**Matching a wanted density of states near the Fermi level among crystals of space group P3m1**

Among 12 crystals of space group P3m1, one is sought whose density of states near the Fermi level is 0.240 states/eV per atom, within 0.008 states/eV per atom. Each candidate is calculated in turn, using PBE+D3(BJ) in GPAW 26.7.0. These calculations start from structures relaxed with PBEsol. The following table gives the mean atomic mass of every candidate. This property is known in advance.

\begin{tabular}{lr}
\hline
candidate & mean atomic mass (u) \\
\hline
AlGaBSb3 & 79 \\
GaAgTeSe & 96 \\
Ga2InBi2P & 117 \\
BeGeSb2 & 81 \\
Si2GeSnC2 & 45 \\
Ga3SbAsP & 73 \\
SnGeSiC & 58 \\
BeGeAs2 & 58 \\
GaIn2As2N & 77 \\
InAgSe2 & 95 \\
InBSb2 & 92 \\
Si2Ge3C & 48 \\
\hline
\end{tabular}

Earlier work on crystals of space group P3m1 gives a rule. A higher mean atomic mass mostly means a higher density of states near the Fermi level. The search follows this rule.

First, Si2Ge3C is calculated. The result is 0.072 states/eV per atom. The value is too low. So the search moves to a higher mean atomic mass. The next candidate is BeGeSb2 (81 u), which gives 0.151 states/eV per atom. This falls short of the target. The next crystal, GaAgTeSe, has a higher mean atomic mass of 96 u. Its result is 0.358 states/eV per atom. A linear estimate from the last two results places the target near a mean atomic mass of 87 u. The closest remaining candidate is InBSb2 (92 u). It gives 0.243 states/eV per atom. This crystal is the one sought. The search took four runs.